# Finding the strain along the line at right angles to a shortest lattice vector under uniaxial stress that gives In8Te2Se5S (single layer) a chosen minimum direct gap

We asked at which strain along the line at right angles to a shortest lattice vector under uniaxial stress the minimum direct gap of In8Te2Se5S (single layer) reaches 1.680 eV, to within 0.020 eV, and answered this with PBEsol calculations in VASP. Runs could be performed only at -3, -1.5, 0, +1.5 and +3 %.

We started at +1.5 %, which gives 1.411 eV. This lies below the target. To learn in which direction the value changes, a second run was made at -1.5 %, giving 1.601 eV. Fitting a straight line to the last two points gives an estimate of about -2.7 %. The next run is at the nearest available setting, -3 %, and gives 1.681 eV. The result falls within the tolerance, which completes the search after three runs.